**A chosen mean nearest-neighbour distance for HfTi3Si4 (Pm), reached by varying the biaxial strain in the (001) plane**

The aim is to find the biaxial strain in the (001) plane at which HfTi3Si4 (Pm) has a mean nearest-neighbour distance of 2.5038 Å, to within 0.0030 Å. The runs use MACE-MPA-0 in MACE 0.3.16. The available settings are -2, -1, 0, +1 and +2 %, and no others.

A first run at 0 % comes out at 2.4881 Å.

The value so far is too low. Since stretching a crystal usually moves its atoms apart, the next setting to try is +1 %. It gives 2.5058 Å.

Close enough to the target of 2.5038 Å. The search ends after two runs.